For MgSe (zinc blende), the share of Mg replaced by Cd is varied until the mean nearest-neighbour distance reaches 2.657 Å, within 0.004 Å. Each value comes from r2SCAN in VASP. Runs are restricted to 0, 25, 50, 75 and 100 %, and no other settings can be requested.

Starting at 0 %, the result is 2.571 Å. Since the first run already sat at the end of the range and fell short of the target, only settings on one side are left. Next is 25 %: 2.582 Å. Still short of the target, so we continue in the same direction to 50 % and get 2.594 Å. The direction was right, the step too short. At 100 %, further on, the result is 2.658 Å. This matches the target of 2.657 Å within tolerance. The search stops after four runs.